## Looking through crystals of two elements for the right linear thermal expansion coefficient at 300 K

The task is to find which of 11 crystals of two elements has a linear thermal expansion coefficient at 300 K of 4.33 ×10⁻⁶/K, within 0.70 ×10⁻⁶/K. We shall calculate the linear thermal expansion coefficient at 300 K with PBE in VASP, taking one candidate after another.

The table below lists the shear modulus of each candidate, taken from earlier calculations.

```
candidate	structure	shear modulus (GPa)
BAs	zinc blende	125
SnAs	rock salt	34
BN	wurtzite	383
InPd	CsCl type	28
HfH2	I4/mmm	35
Be2B	antifluorite	113
Si7C	P-43m	73
AlP	zinc blende	47
BAs	wurtzite	127
AlNi	CsCl type	72
SiC7	P-43m	336
```

For crystals of two elements, earlier results suggest that the linear thermal expansion coefficient at 300 K is mostly smaller where the shear modulus is higher. This is our guide in choosing the next candidate.

The search starts with HfH2, for which we obtain 6.00 ×10⁻⁶/K. The result is above the target, so the next candidate should have a higher shear modulus. We choose AlNi, with 72 GPa, and get 12.83 ×10⁻⁶/K. The result for AlNi has moved away from the target, against the rule of thumb, so shear modulus is not all that counts. We carry on with the search. Since the value is too high, we look for a higher shear modulus. BAs (zinc blende) has 125 GPa, and its result is 4.31 ×10⁻⁶/K. That falls within the tolerance, so the search among the crystals is complete.